For HgSiN2 (P3m1), the question was at which biaxial strain in the (11-20) plane its volume per atom would equal 12.834 Å³, to within 0.030 Å³. Runs with PBE in the unnamed code were made to answer it. Runs were possible at -2.4, -1.2, 0, +1.2 and +2.4 % and at no intermediate or further settings.

At 0 %, the first run gave 12.671 Å³. Because stretching a crystal usually gives it more volume, and the value obtained so far was too low, the appropriate next setting was +2.4 %. It gave 13.037 Å³.

A straight line through the last two runs reached the target at about +1.1 %. The nearest available setting was +1.2 %, which gave 12.847 Å³. The result lay within the tolerance of the target, so the search for 12.834 Å³ was complete after three runs.